We look for the strain along [100] under uniaxial stress that brings the volume per atom of TiCu (Amm2) to 14.312 Å³, allowing a deviation of 0.006 Å³. Each run uses r2SCAN in VASP. Only the settings -3, -2, -1 and 0 % are available for the runs, so the answer has to be one of these.

The first run, at -3 %, gives 14.188 Å³. It is known that stretching a crystal usually gives it more volume. Since the value so far is too low, this points the search toward -1 %, and that setting gives 14.268 Å³. The linear estimate from the last two runs is about +0.1 %. The closest setting we can use is 0 %, and there the result is 14.316 Å³. No more runs are needed, since this result is within the tolerance of the target.